Pressure as a handle on the volume per atom of Ti3GeC2 (P6_3/mmc)

The question is at which pressure the volume per atom of Ti3GeC2 (P6_3/mmc) reaches 12.06 Å³, within 0.02 Å³. I answered it with PBEsol calculations in the unnamed plane-wave code. For reference, the setup only allows runs at -2, -1, 0, 0.3, 0.7, 1.5, 3, 5 and 7.5 GPa.

I started at 0 GPa and got 12.00 Å³. The current value is too low, and pressure lowers the volume per atom. That makes -1 GPa the sensible next step. It gave 12.06 Å³. That's within the tolerance, so the search is done.